Finding the biaxial strain in the (010) plane for a target strain normal to the plane in TiNbV2O8 (C2/m)

We look for the biaxial strain in the (010) plane at which TiNbV2O8 (C2/m) has a strain normal to the plane of 0.689 %. A deviation of up to 0.060 % is accepted. The calculations use PBE in the unnamed plane-wave code. Runs can be carried out at -1, -0.5, +0.5 and +1 % and at no other settings.

We begin with a run at +0.5 %. This gives -0.301 %.

The last value was too low. It is known that a crystal that is stretched in a plane usually gets thinner across it. We therefore try -1 %. With this setting the result is 0.673 %. This value is close enough to 0.689 %. The search ends after two runs.